Searching crystals of space group P-3m1 for a given shear modulus

Out of 13 crystals of space group P-3m1, we want the one with a shear modulus of 180.9 GPa, give or take 5.0 GPa. Each candidate gets its own r2SCAN run in VASP 6.6.1.

Here is what earlier calculations give for the mean nearest-neighbour distance of each candidate.

| candidate | mean nearest-neighbour distance (Å) |
|---|---|
| SnPb2S3 | 2.9496 |
| Pb6SeS5 | 2.9976 |
| Nb4W5 | 2.7478 |
| YSc2N3 | 2.3069 |
| SrCd2Bi2 | 3.0700 |
| SrCd2P2 | 2.7396 |
| Sn3SeS2 | 2.9270 |
| SrCd2Sb2 | 2.9936 |
| Mg3Sb2 | 2.8793 |
| SrCd2As2 | 2.8239 |
| Mg3Bi2 | 2.9522 |
| Hf2SN2 | 2.2465 |
| AlGa2N3 | 2.0709 |

Earlier results for crystals of space group P-3m1 show a pattern. Those with a larger mean nearest-neighbour distance mostly have a lower shear modulus. We use that to pick the next candidate. We start with SrCd2As2. Its shear modulus comes out at 31.9 GPa. That's below the target. We go for a smaller mean nearest-neighbour distance: Hf2SN2, with 2.2465 Å. Result: 90.1 GPa. Too low. So next we want a smaller mean nearest-neighbour distance. That's AlGa2N3, at 2.0709 Å. It gives 179.2 GPa. That matches 180.9 GPa. This is the one. It took three runs.